At which share of P replaced by As does TaWMoP3 (Amm2) reach a lattice parameter b of 3.366 Å, within 0.008 Å? We determine this by PBE calculations with CP2K. For this question, only the settings 0, 33.3, 66.7, 83.3 and 100 % are open to us in the runs.

The starting point is 66.7 %, with a result of 3.345 Å.

This is too low, and one point alone does not tell us which way to move. The second run, at 83.3 %, gives 3.370 Å.

The result is within the tolerance, which completes the search. In total we made two runs.

Between the runs, an interpolation puts the exact target of 3.366 Å near 80.6 %.